Finding the pressure that gives Y2O3 (Ia-3) a chosen density

Using Quantum ESPRESSO 7.5 with PBEsol, we search for the pressure at which Y2O3 (Ia-3) reaches a density of 5.474 g/cm³, within 0.020 g/cm³. Calculations are available only at the following settings: 0, 4, 8 and 12 GPa.

A first run at 4 GPa yields 5.249 g/cm³.

The value so far is too low. Since pressure raises the density, the next setting should lie on the side this indicates, so we try 8 GPa. It gives 5.370 g/cm³.

Taking the last two runs and joining them with a straight line, we expect the target at roughly 11.4 GPa. The closest available setting, 12 GPa, gives 5.484 g/cm³.

That is close enough to 5.474 g/cm³, and the search stops after three runs.